Crystals that contain gallium screened by bulk modulus

We seek, among 9 crystals that contain gallium, one whose bulk modulus is 101.5 GPa within 6.0 GPa, calculating the bulk modulus of one candidate at a time with PBEsol in Quantum ESPRESSO 7.5.

Formation energy of the candidates, from earlier calculations:

```
candidate   structure  formation energy (eV/atom)
YGaN2            R-3m                      −0.939
Sc2GaN3          Immm                      −1.424
SrCaGa8          Cmmm                      −0.418
GaInP2           P3m1                      −0.262
Ga2RhRu       Heusler                      −0.551
Al2GaSbAs2      I-4m2                      −0.260
AlGa2P2N           Cm                      −0.466
Sr2TaGaO6       Fm-3m                      −2.872
MgGa4CdO8       F-43m                      −1.958
```

Earlier results for crystals that contain gallium show that those with a higher formation energy mostly have a lower bulk modulus. This guides the choice among the candidates. For Al2GaSbAs2, the first candidate, the bulk modulus is 64.4 GPa. Since the last result is too low, the next candidate has a lower formation energy: YGaN2, at −0.939 eV/atom, giving 187.7 GPa. The linear estimate for the formation energy is about −0.464 eV/atom, and of the remaining candidates AlGa2P2N comes nearest, with −0.466 eV/atom. It gives 105.4 GPa. The target is 101.5 GPa, and this crystal meets it. Total: three runs.